At which share of As replaced by P does the band gap of GaInAs2 (P-4m2) come to 0.52 eV, to within 0.04 eV? This is answered here by PBEsol calculations using VASP. The available settings are restricted to 0, 50, 75 and 100 %.

The search is begun at 0 %, where 0.00 eV is found. At the outermost setting used in the first run, the value came out too low, which leaves only the settings on one side. Of these, 75 % is taken next and gives 0.60 eV. As the target is enclosed by the runs at 0 % and 75 %, the intermediate setting 50 % is chosen. It gives 0.38 eV. Although the target of 0.52 eV lies between the results for the adjacent settings 50 % and 75 %, both results are outside the tolerance, and the search is closed without a match. The closest value, 0.60 eV, is obtained at 75 %. Interpolating linearly between the two results gives about 66 % for the target.